At which share of F replaced by H does the lattice parameter a of HfTeF2 (P4/mmm) come to 3.97 Å, within 0.01 Å? Calculations with PBEsol in VASP are used to answer this. Calculations are available only at the following settings: 0, 25, 75 and 100 %.

A first calculation at 0 % gives 4.10 Å.

The search proceeds to 75 % and obtains 3.97 Å. This follows from the first run, made at the edge of the range, having returned too high a value, which left only one side to explore. As this falls within the tolerance, the search is complete.